# Searching crystals of space group P6_3/mmc for a target density

We want a crystal with a density of 13.43 g/cm³, give or take 0.30 g/cm³, from a set of 12 crystals of space group P6_3/mmc. Each candidate gets its own PBE calculation in VASP.

The mean atomic mass of each candidate is known in advance and listed here.

| candidate | mean atomic mass (u) |
|---|---|
| NaI2 | 92.3 |
| Hf3C | 136.9 |
| CoSn | 88.8 |
| MoAs3 | 80.2 |
| NaZr3 | 74.2 |
| CaGaI3 | 98.1 |
| GaW | 126.8 |
| Si2Sn3 | 82.5 |
| NaSr2 | 66.1 |
| CaInH3 | 31.6 |
| Sc4BSb3 | 69.5 |
| K | 39.1 |

For crystals of space group P6_3/mmc, the mean atomic mass and the density have mostly risen together in earlier results. So we pick candidates with that in mind.

Candidate one is GaW, which gives 10.11 g/cm³. The result is too low. We move to Hf3C, whose mean atomic mass is higher at 136.9 u, and get 13.33 g/cm³. Found it after two runs. The search ends.